Which biaxial strain in the (0001) plane gives KAgBr2 (P-3m1) the birefringence we want

What biaxial strain in the (0001) plane puts the birefringence of KAgBr2 (P-3m1) at -0.114? Within 0.001 is good enough. We try settings one by one with PBEsol in Quantum ESPRESSO 7.5. Runs are possible at -1.5, -0.75, 0, +0.75 and +1.5 %. That's the full list.

At -1.5 %, the result is -0.087. That's our starting point. Too high at the extreme setting. So we can drop that end and look only the other way. 0 % is next. The result is -0.101. A linear estimate from the last two runs says about +1.39 %. Closest available is +1.5 %. It gives -0.114. So the answer is +1.5 %, with -0.114. We needed three runs to get there.